We search 10 crystals of space group C2 that contain selenium for one with a Young's modulus of 43 GPa to within 1 GPa. Candidates are calculated one after another using PET-OMat-S+D3(BJ) in UPET. The table below lists the formation energy of the candidates, as obtained in earlier calculations.

| candidate | formation energy (eV/atom) |
|---|---|
| ZrHfSn2Se8 | -0.60 |
| TeSe11 | 0.00 |
| Al3GaAg4Te4Se4 | -0.37 |
| SeS5 | -0.08 |
| ZnGa4CdSe8 | -0.60 |
| Hg5Te3Se2 | -0.11 |
| Al3GaCd2Se8 | -0.73 |
| ZnIn4CdSe8 | -0.55 |
| AlGa3Ag4Te4Se4 | -0.32 |
| AlGa3Cd2Se8 | -0.64 |

Earlier results for crystals of space group C2 that contain selenium show that those with a higher formation energy mostly have a lower Young's modulus. This tendency guides the choice among the candidates. We start with SeS5, which gives 26 GPa. The value falls short of the target, so we turn to a lower formation energy and calculate ZnIn4CdSe8 (-0.55 eV/atom), which yields 43 GPa. The search thus ends with this crystal, which meets the target within the tolerance.